Finding the share of Co replaced by Ni that gives Fe3Co5 (Amm2) a chosen formation energy

We want to find the share of Co replaced by Ni at which Fe3Co5 (Amm2) has a formation energy of -0.0095 eV/atom, within 0.0030 eV/atom. To find it, we use calculations with PET-OMat-S, carried out in UPET. Calculations are available only at the following settings: 0, 20, 60, 80 and 100 %.

We start at 100 % and obtain -0.0166 eV/atom. Since the first run already sat at one end of the range of settings and its value was too low, the remaining candidates all lie on one side of it. Of these, 60 % comes next, and it gives -0.0019 eV/atom. A straight line through the last two runs reaches the target at about 81 %. The nearest available setting is 80 %, which gives -0.0094 eV/atom. This is within the tolerance of the target, so the search ends here.